## How the biaxial strain in the (001) plane is chosen to give Hf2Ti2VN5 (C2/m) a wanted density

In this example, the biaxial strain in the (001) plane is sought at which the density of Hf2Ti2VN5 (C2/m) reaches 9.59 g/cm³, within 0.02 g/cm³. The question is answered by calculations with PBEsol in VASP. Calculations can be run only at the following settings: -1, 0, +1 and +2 %.

The search is started at 0 %, where 9.45 g/cm³ is obtained.

A value that is too low has been obtained. As stretching a crystal usually lowers its density, the next run is made at -1 %. This run yields 9.58 g/cm³. The difference from the target, 9.59 g/cm³, is now within the tolerance, so the search can be ended.